Finding the pressure at which Zn3SnTe4 (P4/mmm) attains a chosen mean nearest-neighbour distance

At what pressure does Zn3SnTe4 (P4/mmm) reach a mean nearest-neighbour distance of 2.845 Å, within 0.003 Å? I addressed this with a series of MACE-MPA-0 calculations in MACE 0.3.16. Calculations can be carried out only at the following settings: 0, 1, 2 and 4 GPa.

The first run, at 1 GPa, gave 2.859 Å.

The value obtained so far was too high. Since pressure usually brings the atoms closer together, I chose 4 GPa as the next setting, which gave 2.816 Å.

The last two runs, joined by a straight line, point to about 2.0 GPa. At 2 GPa, the closest available setting, I obtained 2.843 Å.

With this value inside the tolerance, I stopped the search after three runs in total.